## Searching among crystals of space group Cm for a crystal with a prescribed density

The aim of this numerical experiment is to find, among 14 crystals of space group Cm, one whose density is 5.89 g/cm³ within 0.20 g/cm³. The density is calculated with PET-OMAD-S in UPET 0.3.1, one candidate at a time. To guide the search, we use the mean atomic mass, which is known for each candidate and is shown below.

| candidate | mean atomic mass (u) |
|---|---|
| Al7As3P4 | 38 |
| MgSi2SnN4 | 32 |
| Si2Ge2PbC | 70 |
| LaY3Pt4Bi4 | 168 |
| Hg3SeS2 | 124 |
| ZnHg3Te2S2 | 123 |
| MgZnO2 | 30 |
| Mg2CdHg3S6 | 80 |
| AlB5N6 | 14 |
| Ga2In4As3P3 | 76 |
| AlGaIn2N4 | 48 |
| Zn2Cd3HgS6 | 72 |
| YAl2Ga3N6 | 36 |
| Al7InSb7As | 77 |

Earlier results for crystals of space group Cm show that those with a higher mean atomic mass mostly also have a higher density, and this guides the choice of the next candidate. The calculation for MgSi2SnN4, the first candidate, yields 4.42 g/cm³. To raise the value toward the target, a crystal with a higher mean atomic mass is chosen next: Si2Ge2PbC, at 70 u, which gives 6.02 g/cm³. This crystal thus meets the target within the tolerance, which concludes the search after two runs.